### Strain along [0001] under uniaxial stress as a means to set the minimum direct gap of SrMg2As2 (P-3m1)

The target is a minimum direct gap of 2.78 eV ± 0.02 eV for SrMg2As2 (P-3m1). The required strain along [0001] under uniaxial stress is found from B3LYP runs in VASP 6.6.1. Before these calculations, each structure was relaxed with PBEsol. The accessible settings are restricted to 0, +1.5, +3 and +4.5 %.

We begin at 0 % and obtain 2.92 eV. The first run, at an extreme setting, gave a value too high, so only settings on one side remain. +3 % is next and gives 2.74 eV. The target falls between 0 % and +3 %. The intermediate setting +1.5 % gives 2.86 eV. The neighbouring settings +1.5 % and +3 % bracket the target of 2.78 eV, but neither result is within tolerance. The closest is +3 %, with 2.74 eV. Linear interpolation between the two reaches the target at about +2.5 %.